The maximum zone-centre phonon frequency without LO shift is to be calculated, candidate by candidate, for 10 crystals of space group P-6m2 until one matches 813 cm⁻¹ within 20 cm⁻¹. All runs use PET-OMat-S in UPET.

Each candidate's mean atomic mass, known in advance, is given in the table.

```
candidate   mean atomic mass (u)
Ti3TaNb2C6                  48.5
Sc2CoSiAs4                  59.6
V6BiSb                      79.5
Mn6InSn                     70.4
ZrVCo6Ge5                   66.1
Y2Mn2N3Cl3                  43.6
MnAl9CdMo                   42.2
BaLu2Zr                    144.6
TiTaN2                      64.2
Ni2CuSn                     74.9
```

The choice of the next candidate follows a trend seen in earlier results for crystals of space group P-6m2: a higher mean atomic mass mostly accompanies a lower maximum zone-centre phonon frequency without LO shift. We start with BaLu2Zr, which gives 146 cm⁻¹. Since the value lies below the target, we choose Ti3TaNb2C6, a crystal with a lower mean atomic mass (48.5 u). It returns 827 cm⁻¹. The search concludes with this crystal, which matches the target.